Search for a target maximum zone-centre phonon frequency without LO shift among crystals of space group Imm2

Question: which of the 8 crystals of space group Imm2 has a maximum zone-centre phonon frequency without LO shift of 801.63 cm⁻¹, within 20.00 cm⁻¹? I calculate the maximum zone-centre phonon frequency without LO shift with SevenNet-l3i5 in SevenNet, one candidate at a time.

The mean atomic mass of each candidate, known before the search:

| candidate | mean atomic mass (u) |
|---|---|
| Zr2NbCN2 | 53 |
| SrRu2PbO6 | 59 |
| YScAlN3 | 34 |
| TiSiGeSnO8 | 33 |
| Mg7Te2Se2S3 | 49 |
| CoNiPt | 104 |
| FeCoNi | 58 |
| NiRu5Si3Ge3 | 72 |

Among crystals of space group Imm2, a higher mean atomic mass has mostly gone with a lower maximum zone-centre phonon frequency without LO shift in earlier results, so I let the mean atomic mass guide my choice.

First candidate: Zr2NbCN2. Its maximum zone-centre phonon frequency without LO shift comes out as 574.47 cm⁻¹. That is below the target. I move to a lower mean atomic mass and take TiSiGeSnO8 (33 u), which gives 788.42 cm⁻¹. This crystal meets the target of 801.63 cm⁻¹, and the search is over.